At which strain along [100] under uniaxial stress does the uniaxial stress of In3Sb2As (Imm2) come to 0.75 GPa, within 0.09 GPa? This is determined with PBEsol in VASP. The accessible settings are limited to -1.5, -0.75, +0.75 and +1.5 %.

The first run, at +0.75 %, gives 0.39 GPa. The result is too low. It is known that more stretching needs more tensile stress, which points to +1.5 %. The run at +1.5 % gives 0.78 GPa. This is within tolerance of the target, and the search ends.